# Setting the density of VReMo2S8 (Pmm2) through the choice of biaxial strain in the (010) plane

The aim is the biaxial strain in the (010) plane that brings the density of VReMo2S8 (Pmm2) to 5.72 g/cm³, within 0.02 g/cm³. Calculations with PBE+D3(BJ) in VASP answer this. Calculations are available only at 0, +1, +2 and +3 %.

Starting at +2 %, the result is 5.52 g/cm³. As stretching a crystal usually lowers its density and the result so far is too low, the search moves to +1 %, giving 5.62 g/cm³. From a straight line through the last two results, the target lies at about 0.0 %. We run at 0 %, the nearest setting available, and obtain 5.72 g/cm³. The target is met at 0 %, with 5.72 g/cm³, after three runs.

The following table collects all runs from the preceding description, in the order in which they were made.

<table>
<tr><th>strain (%)</th><th>density (g/cm³)</th></tr>
<tr><td>2</td><td>5.52</td></tr>
<tr><td>1</td><td>5.62</td></tr>
<tr><td>0</td><td>5.72</td></tr>
</table>